Search for a target formation energy in a set of crystals that contain cobalt

The aim is to find, among 10 crystals that contain cobalt, a crystal whose formation energy is −0.483 eV/atom to within 0.060 eV/atom. Candidates are calculated one after another using PBE in SIESTA 5.4.2. The mean nearest-neighbour distance of each candidate is known from earlier calculations and is listed below.

| candidate | structure | mean nearest-neighbour distance (Å) |
|---|---|---|
| Co4PdSi10 | I4/mmm | 2.3315 |
| CaCoCl5 | C2/c | 2.3361 |
| Sr2Co2O5 | P4/mmm | 2.0294 |
| Co2PdSi6 | I4/mmm | 2.3434 |
| Fe3CoPt | P4mm | 2.5303 |
| FeCo3 | C2/m | 2.4805 |
| CoNiIrW | Pmmm | 2.6033 |
| CoAgSi2 | Pmc2_1 | 2.3632 |
| Al2CoPt2 | Imm2 | 2.4968 |
| CoNi3Si4 | R3 | 2.3581 |

For crystals that contain cobalt, previous results indicate that the formation energy is mostly higher where the mean nearest-neighbour distance is larger. The choice of candidates is guided accordingly.

1. For the first candidate, CaCoCl5, the formation energy comes out as −1.471 eV/atom.
2. Since the value falls short of the target, the next candidate has a larger mean nearest-neighbour distance. This is CoNiIrW (2.6033 Å), which yields −0.089 eV/atom.
3. Drawing a straight line through the last two points gives a mean nearest-neighbour distance of approximately 2.5271 Å. Among the candidates not yet calculated, Fe3CoPt (2.5303 Å) is nearest, and it gives −0.133 eV/atom.
4. The result is too high, so a crystal with a smaller mean nearest-neighbour distance is taken next: Al2CoPt2, with a mean nearest-neighbour distance of 2.4968 Å. It gives −0.505 eV/atom.

This crystal therefore meets the requirement, and the search concludes after four runs.